**Adjustment of share of In replaced by Al to reach the required lattice parameter c of InO (I4/mmm)**

For InO (I4/mmm), the share of In replaced by Al was sought at which the lattice parameter c equalled 9.45 Å to within 0.06 Å. All runs used PBEsol in VASP 6.6.1. Runs were possible only at 0, 25, 50, 75 and 100 %.

At 75 %, the initial run yielded 8.72 Å. Too low. A further run at 50 % was made to establish the direction and returned 9.07 Å. A linear estimate from the last two results put the target at about 23 %. The run was made at 25 %, the closest setting, and gave 9.30 Å. By linear estimate from the two latest runs, the target lay near 9 %. The next run used 0 % and gave 9.48 Å. The tolerance was met, and the search ended here.

A complete log of the runs, in order of execution, follows.

| share replaced (%) | c (Å) |
|---|---|
| 75 | 8.72 |
| 50 | 9.07 |
| 25 | 9.30 |
| 0 | 9.48 |